# Finding the thickness of a film with (10-10) faces at which Hf (hcp) reaches a given density of states near the Fermi level

We want to find the thickness of a film with (10-10) faces that brings the density of states near the Fermi level of Hf (hcp) to 1.013 states/eV per atom, with a tolerance of 0.020 states/eV per atom, using PBEsol calculations in VASP. We are restricted to the settings 5.5, 10.9, 16.4 and 21.9 Å, and no other runs can be performed.

A first calculation at 10.9 Å yields 1.282 states/eV per atom. That lies too high, but with only one result we cannot yet tell which way to move. A second run at 5.5 Å gives 1.405 states/eV per atom. Since the value moved away from the target, we go to 21.9 Å on the other side instead and find 1.005 states/eV per atom. This falls within the tolerance, and with it the search ends after three runs in all.